Goal: an electronic permittivity of 3.83, within 0.09, among 11 crystals that contain chlorine. The electronic permittivity comes from PBEsol calculations in the unnamed plane-wave code, one candidate at a time. Earlier calculations already give the band gap for every candidate. These values are collected in the following table.

```
candidate   structure  band gap (eV)
Ca4BrClF6          Pm          5.013
Cs2PtI2Cl2       Cmmm          1.419
PbCl2            Pnma          3.748
Li4Br3Cl        Pm-3m          5.256
KAg2Cl3          Immm          1.458
PbClF          P4/nmm          3.347
Ca2Cl3F        Pmn2_1          4.644
LiAgCl2          Pmmn          2.043
NaLiAg2Cl4       Pmm2          1.902
Ba2ClF3           R3m          5.945
Na3BrCl2        P-6m2          3.847
```

For crystals that contain chlorine, earlier results suggest that a larger band gap mostly goes with a lower electronic permittivity, and the choice of candidates follows this.

I start with Na3BrCl2, which gives 2.69. The result is below the target. I turn to a crystal with a smaller band gap, NaLiAg2Cl4 (1.902 eV), which gives 3.89. So this is the crystal that fits the target of 3.83. The search ends after two runs.